The task: find which of 12 films that contain gallium reaches an ionisation energy of 6.875 eV, within 0.070 eV, calculating one candidate at a time with r2SCAN in GPAW. The crystal structures come from an earlier relaxation with LDA. The band gap of the candidates, taken from earlier calculations, is listed below.

```
candidate        crystal structure                     film  band gap (eV)
GaInBiAs(11-20)               P3m1                    4.3 Å          1.623
Ga3SbAsP(11-20)               P3m1                    8.0 Å          1.096
Ga3In2N5(110)                    –   8 Å, In at the surface          0.283
GaAlAs2(010)                    Cm                   17.9 Å          1.579
Ga2O3(100)                       –  12 Å, Ga at the surface          3.112
GaInAsP(11-20)                 R3m                    8.1 Å          1.463
Ga3AsP2(100)                 I-4m2                    7.7 Å          1.315
Ga3AlAs4(010)                   Cm                    9.9 Å          1.637
GaP(10-10)                wurtzite                    9.9 Å          1.688
GaN(110)                         –   8 Å, Ga at the surface          2.111
GaCuSe2(110)                 I-42d                    7.8 Å          1.494
Ga3InO6(100)                     –  12 Å, In at the surface          2.886
```

For films that contain gallium, earlier results link a larger band gap to a higher ionisation energy in most cases, which guides the choice of candidate. The search starts with Ga3AlAs4(010): 5.467 eV. Too low. Moving to a larger band gap, the next candidate is Ga2O3(100) (3.112 eV), which yields 7.338 eV. The last two results, joined by a straight line, suggest a band gap of about 2.747 eV. Among the rest, Ga3InO6(100) (2.886 eV) is nearest. It gives 6.850 eV. The search therefore ends here with the crystal sought.